We want to find the thickness of a film with (001) faces that brings the electron affinity of KCl (rock salt) to 0.984 eV, with a tolerance of 0.005 eV, using HSE06 calculations in VASP 6.6.1. The calculations were done on structures relaxed beforehand with a separate method, PBEsol. We are restricted to the settings 6.2, 9.4, 12.5 and 15.6 Å, and no other runs can be performed.

Starting at 15.6 Å, we find 0.968 eV. With the first setting taken from one end of the range, the value it gives is too low, and so the search can only continue in one direction. Moving on to 12.5 Å, we obtain 0.981 eV. The result lies within the tolerance, and the search for 0.984 eV is complete after two runs.